**Search among crystals of two elements for a target bulk modulus**

The target is a bulk modulus of 96.1 GPa, within 9.0 GPa. The candidates are 10 crystals of two elements. Each run uses SevenNet-0 in SevenNet on one candidate.

Previous calculations provide the volume per atom of all candidates. The table below lists them.

```
candidate,volume per atom (Å³)
SiO2 (rutile),8.034
Ge11C (P3m1),21.355
MoO3 (P4/nmm),14.828
Ta6In5 (P6_3/mmc),20.509
RhW (WC type),15.289
BeO (wurtzite),7.007
CoSb3 (Im-3),23.784
FeCo3 (C2/m),11.065
Cu5Ir (C2/m),12.379
HfRu (CsCl type),17.124
```

For crystals of two elements, earlier results link volume per atom and bulk modulus. A higher value of one mostly comes with a lower value of the other. The choice of candidates follows this.

The first candidate is BeO. Its bulk modulus comes out as 207.6 GPa. The result is too high. So the search turns to a larger volume per atom. The choice is MoO3, at 14.828 Å³. Its result is 84.6 GPa. This result is too low. A crystal with a smaller volume per atom is therefore next. This is Cu5Ir, with a volume per atom of 12.379 Å³. It gives 164.6 GPa. The volume per atom of the wanted crystal is expected between 12.379 Å³ and 14.828 Å³. This follows from the results so far and the rule used in the search. No untried candidate falls between these values. The search closes after three runs. The nearest result is that of MoO3, at 84.6 GPa.